# Adjustment of pressure to reach the required mean nearest-neighbour distance of Si4SnC5 (I-4)

For Si4SnC5 (I-4), the pressure was sought at which the mean nearest-neighbour distance equalled 1.9060 Å to within 0.0020 Å. All runs used PBEsol in GPAW. Runs were restricted to 0, 3, 6 and 12 GPa.

At 0 GPa, the initial run yielded 1.9158 Å.

The last result was too high. The next setting, 3 GPa, was chosen on the side indicated by the fact that pressure usually brings the atoms closer together. It gave 1.9070 Å.

The result met the target of 1.9060 Å within the tolerance, so no further runs were made.